Using r2SCAN in VASP 6.6.1, I search for the strain along [100] under uniaxial stress at which the mean nearest-neighbour distance of Al2Ga3As5 (I-4m2) equals 2.4569 Å, within 0.0001 Å. I can only run the calculation at the following settings: -1.5, 0, +1.5 and +3 %.

At +3 % the calculation gives 2.4571 Å.

My result is too high at this point. Since stretching a crystal usually moves its atoms apart, the next setting should be +1.5 %. It gives 2.4566 Å.

I have to stop here without a setting that works. The target, 2.4569 Å, falls between the results for +1.5 % and +3 %, and these are adjacent settings. The nearer result belongs to +3 % (2.4571 Å). Linear interpolation gives about +2.4 % for the target.